Question: which of 14 films that contain selenium has an ionisation energy of 5.483 eV, within 0.030 eV? The ionisation energy is calculated with PBEsol+D3(BJ) in GPAW, one candidate at a time. A relaxation with PBE preceded these calculations. We start from known values. Earlier calculations give the following band gap for the candidates:

```
candidate	crystal structure	film	band gap (eV)
Cd5Te3Se2(110)	–	12 Å, Se at the surface	0.989
Cd2HgTe2Se(010)	Imm2	9.2 Å	0.932
Hg3TeSe2(110)	–	7 Å, Se at the surface	0.513
Zn2SeS(11-20)	P3m1	9.9 Å	2.050
ZnSe(110)	zinc blende	14.2 Å	1.533
SnSe2(001)	Fd-3m	8.3 Å	0.300
BaSeS(010)	Cc	9.8 Å	1.226
Cd3Te2Se(10-10)	–	12 Å, Se at the surface	1.018
InCuSe2(110)	I-42d	6.2 Å	0.785
Cd2SeS(11-20)	P3m1	8.6 Å	1.612
BiSeCl(010)	Pnma	8.3 Å	1.971
GaAgSe2(110)	I-42d	8.6 Å	1.270
InAuTeSe(11-20)	R3m	9.1 Å	0.681
CdSe(11-20)	NiAs type	10.2 Å	0.680
```

Among films that contain selenium, earlier results link the two properties. When the band gap is larger, the ionisation energy is mostly higher. The choice follows this. First candidate: Cd3Te2Se(10-10), giving 5.567 eV. Since the result is too high, the next candidate has a smaller band gap. This is Cd5Te3Se2(110), with 0.989 eV. Its result: 5.476 eV. This crystal matches the target 5.483 eV. The search stops after two runs.